**How I found the shear strain between [001] and [100] for a chosen mean nearest-neighbour distance in FeCoB2 (Amm2)**

I wanted to find the shear strain between [001] and [100] at which FeCoB2 (Amm2) has a mean nearest-neighbour distance of 1.961 Å, give or take 0.001 Å, and used PET-OMat-S in UPET to get there. Runs are only possible at 0, +1.5, +3 and +4.5 %, so I'll stick to those.

My first run was at +4.5 %, which gives 1.957 Å. A run at one limit of the range gave a value that is too low. The search can only move inward from there. Next comes +3 %, with a result of 1.961 Å. That falls inside the tolerance, and the search took two runs in total.